**Search among crystals of two elements for a target band gap**

Of 9 crystals of two elements, which reaches a band gap of 2.838 eV, within 0.090 eV? Calculations with rev-vdW-DF2 in VASP 6.6.1 answer this, one candidate at a time. The crystal structures had been relaxed with r2SCAN+rVV10 before these calculations. Known mean atomic mass of the candidates:

```json
[
  {"candidate": "MgS", "structure": "Cmcm", "mean atomic mass (u)": 28.18},
  {"candidate": "WTe2", "structure": "R3m", "mean atomic mass (u)": 146.35},
  {"candidate": "WS2", "structure": "R3m", "mean atomic mass (u)": 82.65},
  {"candidate": "PbS", "structure": "Cmcm", "mean atomic mass (u)": 119.63},
  {"candidate": "ZnS", "structure": "Cmcm", "mean atomic mass (u)": 48.72},
  {"candidate": "CS2", "structure": "rutile", "mean atomic mass (u)": 25.38},
  {"candidate": "Se2C", "structure": "rutile", "mean atomic mass (u)": 56.65},
  {"candidate": "Se2C", "structure": "Pa-3", "mean atomic mass (u)": 56.65},
  {"candidate": "Te2C", "structure": "rutile", "mean atomic mass (u)": 89.07}
]
```

Among crystals of two elements, those with a higher mean atomic mass have mostly had a smaller band gap in earlier results, and the search uses this.

The first candidate is Se2C (rutile), with a band gap of 2.111 eV. The value falls short of the target, so the next candidate has a lower mean atomic mass. CS2, at 25.38 u, gives 2.784 eV. The result is within the tolerance. This crystal is the one sought, found after two runs.